Which thickness of a hydrogen-capped film with (110) faces yields an electron affinity of 0.588 eV (within 0.002 eV) for C (diamond)? We answer with r2SCAN+D3(BJ)-ATM calculations in the unnamed plane-wave code. Only 3.8, 8.8, 13.8 and 18.9 Å are available as settings for the runs.

A first run at 8.8 Å returns 0.615 eV. The value is too high. A single run cannot show the direction, so a second run at 13.8 Å follows and gives 0.594 eV.

We continue in the same direction to 18.9 Å and get 0.589 eV. We accept this result, since it falls within the tolerance around the target 0.588 eV. The search ends after three runs.